Using revPBE in PySCF, we searched for the thickness of a film with (10-10) faces at which the work function of TaW2 (CdI2 type) came to 4.143 eV, within 0.009 eV. All crystals had first been relaxed with PBE, and these structures were then used for the calculations. For this question, the available settings were 3.9, 7.9, 11.8 and 15.8 Å, and each run used one of these values.

The first setting tried was 11.8 Å, and the result was 4.086 eV.

The value was below the target. Since one run could not show the direction, a second run was made at 3.9 Å, which gave 4.242 eV.

The target was enclosed by the runs at 3.9 Å and 11.8 Å. A run at 7.9 Å, between them, gave 4.148 eV.

As this was close enough to 4.143 eV, the search was finished.

Every calculation mentioned so far is shown in the table below, listed in the order in which it was run.

| thickness (Å) | work function (eV) |
|---|---|
| 11.8 | 4.086 |
| 3.9 | 4.242 |
| 7.9 | 4.148 |